Among 9 crystals that contain aluminium, one with a minimum direct gap of 1.305 eV (tolerance 0.080 eV) is sought. Candidates are calculated one after the other with PBEsol+D3(BJ) in GPAW. Before these calculations, all structures were relaxed with PBE+D3(BJ).

Known values of the mean atomic mass for the candidates are collected in this table.

```
candidate    structure  mean atomic mass (u)
AlCuBr2Cl2          Cm                    54
AlH3O3          P2_1/c                    11
AlGa4In3Te8       P3m1                   104
Al2GaBN4          Amm2                    24
Al2Ga3B3N8        Pmm2                    25
AlGa2B3N6          P-6                    24
AlGa5N6          P-6m2                    38
AlBAsN           P-6m2                    32
AlB3N4            Pmm2                    14
```

The choice of candidates is guided by earlier results for crystals that contain aluminium, in which a higher mean atomic mass mostly came with a smaller minimum direct gap.

For Al2Ga3B3N8, the first crystal calculated, the result is 1.885 eV. The result lies above the target. We therefore move to a higher mean atomic mass and calculate AlGa5N6 (38 u), which yields 1.659 eV. Following a straight line through the last two results, the target should lie near a mean atomic mass of 58 u. The closest remaining candidate, AlCuBr2Cl2 at 54 u, gives 1.512 eV. Since the value is too high, the next candidate is AlGa4In3Te8, with a higher mean atomic mass of 104 u. Its result is 0.331 eV. Taken together, the results and the search rule indicate that the wanted crystal should have a mean atomic mass in the range from 54 u to 104 u. None of the untried candidates has a mean atomic mass in this range, so the search stops here. Of all crystals computed, AlCuBr2Cl2 came closest, with 1.512 eV.